Tblite 0.8.0 calculations with GFN1-xTB guide the search. The target is a volume per atom of 8.66 Å³ for C (P6_3/mmc), within 0.02 Å³. We vary the biaxial strain in the (0001) plane. We can run the calculation only at 0, +1, +2 and +3 %.

The first run, at +2 %, gives 8.83 Å³.

Physics points the way here: stretching a crystal usually gives it more volume. With the value too high, we pick 0 %. The result is 8.51 Å³.

A straight line through the last two runs reaches the target at about +0.9 %. The nearest available setting is +1 %. It gives 8.66 Å³.

The result is within the tolerance, so no further run is needed.